I want to find, among 10 crystals of space group R3m, one with a minimum direct gap of 1.32 eV within 0.05 eV. Each candidate is calculated separately with PBE+D3(BJ) in VASP 6.6.1. The table below shows the volume per atom for every candidate, taken from earlier calculations.

```
candidate   volume per atom (Å³)
Zr2BrN2Cl                 17.867
LiNO3                     11.284
InSb3Se3S3                24.572
YAgI2F2                   26.543
LiInNCl                   15.413
WSeS                      18.507
AlGaO3                    10.377
LiBS2                     14.636
Ga2PBr                    26.015
ZrHfI2N2                  20.427
```

I choose using a trend from earlier results for crystals of space group R3m: where the volume per atom is larger, the minimum direct gap is mostly smaller.

I begin with LiInNCl and get a minimum direct gap of 1.08 eV. The result is below the target. Next I try LiBS2, whose volume per atom is smaller (14.636 Å³), and obtain 1.29 eV. That matches the target of 1.32 eV within the tolerance, so I stop here.